We look for the biaxial strain in the (0001) plane at which Ga8Te3Se5 (P3m1) has a density of 4.81 g/cm³. A deviation of up to 0.02 g/cm³ is accepted. Each run is a rev-vdW-DF2 calculation with VASP 6.6.1. The list of possible settings is fixed: 0, +1.5, +3 and +4.5 %. Runs at other settings are not possible.

The search begins at 0 %, with a result of 5.11 g/cm³.
The last result is too high. The relevant physics is that stretching a crystal usually lowers its density. +3 % lies on the side this suggests. Its result is 4.91 g/cm³.
A straight line through the last two runs reaches the target at about +4.5 %. The nearest available setting is +4.5 %, which gives 4.81 g/cm³.
This value is close enough to the target of 4.81 g/cm³. The search took three runs.